For SnAs (rock salt), the pressure was sought at which the density equals 7.130 g/cm³, within 0.020 g/cm³. The answer was obtained from WC calculations in GPAW 26.7.0. Only 0, 1.5, 3 and 4.5 GPa are available as settings for these runs.

At 4.5 GPa, the first run gave 7.263 g/cm³.

So far the value is too high. The next setting, 3 GPa, was picked on the side indicated by the fact that pressure raises the density, and it gave 7.144 g/cm³. This lies within the tolerance, and the search was stopped after two runs.